SrTiO3 (P4mm): determination of the biaxial strain in the (001) plane required for a specified band gap

At what biaxial strain in the (001) plane does SrTiO3 (P4mm) have a band gap of 3.304 eV, within 0.007 eV? This is determined by calculation, using HSE06 in VASP. All structures were first relaxed at the PBEsol level. The settings that can be calculated are -0.8, 0, +0.8 and +1.6 %. Values in between cannot be run.

Starting at 0 %, the value obtained is 3.358 eV.
The value is above the target. With only one point the direction is unknown, so we tried +1.6 %, which gives 3.253 eV.
A straight line through the last two runs reaches the target at about +0.82 %. The nearest available setting is +0.8 %, which gives 3.308 eV.
The target is met at +0.8 %, with 3.308 eV. The search took three runs.